# Search over biaxial strain in the (001) plane for a target mean nearest-neighbour distance of Gd2MoSiO8 (I-4)

For Gd2MoSiO8 (I-4), the biaxial strain in the (001) plane is sought at which the mean nearest-neighbour distance equals 1.824 Å to within 0.001 Å. The runs were made in VASP with PBEsol. The choice of setting is confined to -1.5, -0.75, 0, +0.75 and +1.5 %, as runs cannot be performed anywhere else.

A first run was made at 0 %, giving 1.827 Å. It is known that stretching a crystal usually moves its atoms apart. As the current value is too high, -1.5 % is chosen for the next run, and a value of 1.820 Å is obtained.

According to a straight line through the last two points, the target lies at about -0.64 %. A run at the nearest setting, -0.75 %, yielded 1.823 Å. The value is accepted, since it falls within the tolerance of the target. The search ends after three runs.